## Finding the pressure that gives InP (wurtzite) a wanted volume per atom

We want the volume per atom of InP (wurtzite) to be 26.038 Å³, within 0.030 Å³, and vary the pressure to get there. The calculations use PBE in VASP. Possible runs are restricted to the settings 0, 0.5, 1 and 1.5 GPa.

At 0.5 GPa the result is 26.222 Å³. Current value: too high. Because pressure lowers the volume per atom, the search moves toward 1 GPa. Result: 26.017 Å³. The result falls within the tolerance. No further runs are needed. If the runs are interpolated, the value 26.038 Å³ is reached at roughly 0.949 GPa.